## Finding the biaxial strain in the (110) plane that gives BaSrMo2O6 (P4/mmm) a chosen volume per atom

At which biaxial strain in the (110) plane does the volume per atom of BaSrMo2O6 (P4/mmm) reach 12.53 Å³, within 0.02 Å³? This section answers the question with PBEsol calculations in VASP. The set of allowed settings is limited to -1, 0, +1 and +2 %.

At 0 %, the first run gives a value of 12.68 Å³. At this point the value is too high. It is known that stretching a crystal usually gives it more volume, so the search moves to -1 %. The result there is 12.53 Å³. This meets the tolerance, and the search finishes.